### Mean nearest-neighbour distance of Cu3N (ReO3 type) as a function of strain along [001] under uniaxial stress

The target is a mean nearest-neighbour distance of 1.875 Å for Cu3N (ReO3 type), within 0.001 Å. To find the strain along [001] under uniaxial stress that gives it, runs with AM05 in SIESTA 5.4.2 were made. Only the following settings are available for the runs: -3.6, -2.4, -1.2 and 0 %.

A first run at 0 % results in 1.893 Å. So far the value is too high. Since stretching a crystal usually moves its atoms apart, the next setting lies on the side that corrects this, and -1.2 % gives 1.884 Å.

The last two runs, joined by a straight line, point to about -2.4 %. Taking the nearest setting, -2.4 %, gives 1.875 Å. This lies within the tolerance, and the search ends here.